Adjusting pressure to set the mean nearest-neighbour distance of MgTiO3 (R-3)

The aim was a mean nearest-neighbour distance of 1.908 Å for MgTiO3 (R-3), with a tolerance of 0.001 Å, reached by varying the pressure. All runs were done in LAMMPS at the rigid-ion Morse level. Runs were available for 0, 2.5, 5 and 7.5 GPa, and only for these.

Starting at 0 GPa, the calculation returned 1.929 Å. 5 GPa was run next and gave 1.915 Å. It lay on the side indicated by physics, since pressure usually brings the atoms closer together and the value so far had been too high. A straight line through the last two runs reached the target at about 7.5 GPa. The nearest available setting was 7.5 GPa, which gave 1.908 Å. This was within the tolerance, and the search ended after three runs.

All runs are collected in the table below, in the sequence in which they were performed.

| pressure (GPa) | mean nearest-neighbour distance (Å) |
|---|---|
| 0 | 1.929 |
| 5 | 1.915 |
| 7.5 | 1.908 |